# The density of crystals of three elements: a search for a set value

We search among 13 crystals of three elements for one with a density of 5.43 g/cm³. A difference of 0.30 g/cm³ is allowed. Each candidate is calculated in turn with r2SCAN in VASP 6.6.1. The known values of the mean atomic mass are these:

| candidate | structure | mean atomic mass (u) |
|---|---|---|
| TaTlS3 | Pnma | 96.3 |
| V2Pb3O8 | C2 | 65.5 |
| TiSi3O8 | P2/m | 21.7 |
| Si22SnC | P1 | 31.2 |
| Mg3FeO4 | Pm-3m | 24.1 |
| ZnHg2Se3 | I-4m2 | 117.2 |
| La2TiO5 | Pnma | 50.7 |
| MgZnCl4 | Pc | 38.6 |
| LaCe2Ir9 | R3m | 179.1 |
| ZnHgS2 | R3m | 82.5 |
| SrPb3O4 | Pm-3m | 96.7 |
| SnAs2Se4 | I-4m2 | 83.5 |
| HfTi3N4 | C2/m | 47.3 |

Among crystals of three elements, a higher mean atomic mass mostly goes with a higher density. Earlier results show this. It guides our choice.

1. First we calculate Si22SnC. Its density is 2.65 g/cm³.
2. This is too low. So we pick a crystal with a higher mean atomic mass: V2Pb3O8, with 65.5 u. It gives 7.14 g/cm³.
3. The straight line through the last two results reaches the target at a mean atomic mass of about 52.4 u, and La2TiO5 (50.7 u) is closest among those left. It gives 5.44 g/cm³.

This crystal meets the target of 5.43 g/cm³. The search ends after three runs.